**Tuning the in-plane stress of SiO2 (rutile) by adjusting the biaxial strain in the (100) plane**

The target is an in-plane stress of 6.5 GPa for SiO2 (rutile), to within 1.0 GPa. Runs with LDA in SIESTA 5.4.2 at different values of the biaxial strain in the (100) plane are used to locate it. The calculations are restricted to the following settings: -2, -1, +1 and +2 %.

The initial setting is +2 %, and it gives 11.4 GPa. With the value too high, the choice of the next setting follows from the fact that more stretching needs more tensile stress. Accordingly, +1 % is tried next, and it yields 5.8 GPa. This is within the tolerance of the target, so the search ends here. Between the runs, the interpolated setting for exactly 6.5 GPa is about +1.12 %.